Searching crystals that contain gallium for a wanted band gap

Target: a band gap of 0.8 eV, within 0.1 eV, among 13 crystals that contain gallium. Calculations are GLLB-SC in GPAW, one candidate per run. The structures are not relaxed at this level. I took them from a PBEsol relaxation done beforehand. I list the known mean atomic mass of every candidate here:

\begin{tabular}{lr}
\hline
candidate & mean atomic mass (u) \\
\hline
Ga2O3 (Ia-3) & 37.49 \\
Ga2O3 (Pbcn) & 37.49 \\
GaIn3P4 (P-43m) & 67.26 \\
Al3Ga2InAs6 (Pm) & 65.40 \\
GaN (zinc blende) & 41.87 \\
ScGaN2 (Fd-3m) & 35.67 \\
GaB2As3 (Cmc2\_1) & 52.68 \\
Sr2TaGaO6 (Fm-3m) & 52.19 \\
Al4GaInAs6 (P3m1) & 61.83 \\
AlGaB2N4 (P3m1) & 21.79 \\
Ga2AsP (Cmm2) & 61.34 \\
Al4GaInP6 (P3m1) & 39.86 \\
GaAgTe2 (I-42d) & 108.20 \\
\hline
\end{tabular}

I go by a trend among crystals that contain gallium: a higher mean atomic mass usually comes with a smaller band gap. For Ga2O3 (Pbcn), the first candidate, the result is 4.6 eV. The result is above the target, so I picked GaIn3P4, with a higher mean atomic mass of 67.26 u. Result: 1.7 eV. Too high. I moved to GaAgTe2, whose mean atomic mass is higher (108.20 u), and got 0.8 eV. That matches 0.8 eV within tolerance, so I have my crystal.